This search goes through 15 crystals of space group P-3m1 to find one with an elastic constant C13 of 123.6 GPa, within 6.0 GPa. The elastic constant C13 is calculated with PET-OMat-S in UPET, one candidate at a time. The table below collects the volume per atom for all candidates, known from earlier calculations.

| candidate | volume per atom (Å³) |
|---|---|
| CoPt2Si6 | 15.1 |
| Co2NiPt3 | 13.5 |
| SnPb2S3 | 26.3 |
| SnPb2Te2Se | 32.8 |
| MnCo2RuGe2 | 12.7 |
| Al6Co2Ni | 15.1 |
| Ta3Al2W3C4 | 13.0 |
| Ga3Ag2 | 19.4 |
| Al2InN3 | 9.9 |
| Cs4CuRhC4 | 29.3 |
| Ta5AlC6 | 11.0 |
| CdPb2Te3 | 33.2 |
| Zr2CrCN2 | 11.3 |
| CeAg2As2 | 22.3 |
| Cu2AuSn3 | 20.8 |

Among crystals of space group P-3m1, those with a larger volume per atom have mostly shown a lower elastic constant C13 in earlier results. That rule guides the choice here.

1. Starting with SnPb2S3, the calculation yields 43.5 GPa.
2. Because the result is too low, we choose CoPt2Si6, whose volume per atom of 15.1 Å³ is smaller. Its result is 126.4 GPa.

This crystal matches the target, which ends the search after two runs.